Searching crystals of space group Cmmm for a given degree of spin polarisation near the Fermi level

Which of these 14 crystals of space group Cmmm reaches a degree of spin polarisation near the Fermi level of 41.8 %, within 3.0 %? We find out by running WC in FLEUR MaX-R8.1 on one candidate after another. For the structures, we relied on a prior relaxation with PBE. Each candidate's mean atomic mass is known in advance, and the table lists it.

| candidate | mean atomic mass (u) |
|---|---|
| Fe4Co3Pd | 63 |
| RuOs | 146 |
| Ni3Pd | 71 |
| Fe5Pt2Ru | 96 |
| CsKFe4As4 | 70 |
| Co3Ir | 92 |
| NbCrO4 | 35 |
| GdGa2Cu | 90 |
| Mn2AlB2 | 32 |
| Co3Rh | 70 |
| MnRu | 78 |
| GdGa2Ni | 89 |
| CoAg | 83 |
| Co3Ru | 69 |

For crystals of space group Cmmm, earlier results suggest a simple rule: a higher mean atomic mass mostly means a lower degree of spin polarisation near the Fermi level. We follow it here.

The first candidate is Fe5Pt2Ru, and its degree of spin polarisation near the Fermi level comes out as 0.6 %. The value is too low. Going to a lower mean atomic mass, the next candidate is Fe4Co3Pd at 63 u, giving 70.0 %. The last two results, joined by a straight line, suggest a mean atomic mass of about 76 u. Nearest among the rest is MnRu with 78 u, and it comes out at 43.4 %. Close enough to 41.8 %. This crystal is the one we were after.